# Crystals that contain tin screened for a target longitudinal speed of sound

We search 11 crystals that contain tin for one whose longitudinal speed of sound equals 7.14 km/s within 0.20 km/s. Each candidate requires a calculation with MACE-MPA-0, carried out in MACE.

For all candidates, the mean atomic mass is known in advance:

\begin{tabular}{lr}
\hline
candidate & mean atomic mass (u) \\
\hline
Ba2SnPbO6 (P4/mmm) & 69.7 \\
Si2SnPbO8 (Pm) & 42.5 \\
MnSnSbN (P3m1) & 77.4 \\
Co3Ni4Sn4 (P3m1) & 80.6 \\
Cd2SnO4 (Pbam) & 58.2 \\
Nb3SnPb2O9 (P4/mmm) & 63.7 \\
SiGe2SnO8 (Pmmm) & 35.0 \\
La8Sn5Pb (I-4) & 136.6 \\
Sc2SnPbO6 (R3) & 51.2 \\
MnSnS3 (R3) & 54.0 \\
Li8SiSnO8 (Amm2) & 18.4 \\
\hline
\end{tabular}

Among crystals that contain tin, a higher mean atomic mass has mostly been found together with a lower longitudinal speed of sound in earlier results. The search makes use of this.

1. The first candidate is Cd2SnO4, and its longitudinal speed of sound comes out as 5.15 km/s.
2. The value is below the target, which points to a lower mean atomic mass. Accordingly, Li8SiSnO8 (mean atomic mass 18.4 u) is calculated and gives 6.99 km/s.

With this value the target of 7.14 km/s is met within the tolerance, and this crystal is taken as the one sought.